Identifying a crystal with a given effective electron mass among crystals of four elements

Among 10 crystals of four elements, the crystal with an effective electron mass of 0.121 mₑ, within 0.020 mₑ, was searched for by calculating candidates individually with LDA in CP2K 2026.2.

Prior calculations have established the minimum direct gap of all the candidates, and we summarise them as follows.

| candidate | minimum direct gap (eV) |
|---|---|
| Sc6GaInN8 (C2/m) | 0.5 |
| Al3Ga5As5P3 (P3m1) | 0.9 |
| YInAg2S4 (I-4) | 1.3 |
| Mg2ZnCdS4 (I-42m) | 2.1 |
| Sc2AlGaSe6 (R3) | 1.2 |
| VGaSi2O8 (I-4m2) | 1.5 |
| AlGa2In2As5 (Cm) | 0.3 |
| ZrSnPb2O6 (R3m) | 2.9 |
| Mg6CdTe4Se3 (R3m) | 1.1 |
| Mg3Cd5Te6Se2 (R3m) | 0.6 |

The selection relied on a trend seen in earlier results for crystals of four elements, in which a larger minimum direct gap usually accompanies a larger effective electron mass.

We began with Mg6CdTe4Se3, for which the effective electron mass was calculated to be 0.159 mₑ. The result lies above the target. The next candidate, Al3Ga5As5P3, has a smaller minimum direct gap (0.9 eV) and gave 0.102 mₑ. This crystal thus satisfies the target of 0.121 mₑ and concludes the search.